Question: which pressure brings the density of Al2Au2C3 (R3m) to 8.892 g/cm³, within 0.010 g/cm³? Method: PBEsol in Quantum ESPRESSO 7.5. Runs are available only at 0, 1.5, 3 and 4.5 GPa.

The search starts at 4.5 GPa. The result there is 8.980 g/cm³.

A value that is too high calls for a change of setting. It is known that pressure raises the density. This points to 1.5 GPa. With 1.5 GPa, the value is 8.802 g/cm³.

The next setting comes from a straight line through the last two runs, which gives about 3.0 GPa. The nearest available choice is 3 GPa. The run there gives 8.896 g/cm³.

The search ends here, after three runs. The result is within the tolerance.